We require the biaxial strain in the (110) plane that brings the mean nearest-neighbour distance of GaAs (zinc blende) to 2.4320 Å (tolerance 0.0020 Å). Runs were made with LAMMPS at the bond-order level. Calculations can only be run at the following settings: -1.2, 0, +1.2 and +2.4 %.

Starting at +1.2 %, the value obtained is 2.4582 Å. The result stands too high, and stretching a crystal usually moves its atoms apart. On that basis 0 % is chosen next and gives 2.4526 Å.

Still short of the target, though moving towards it. At -1.2 %, further on, the result is 2.4325 Å. The result is within tolerance of the target of 2.4320 Å, and the search closes here.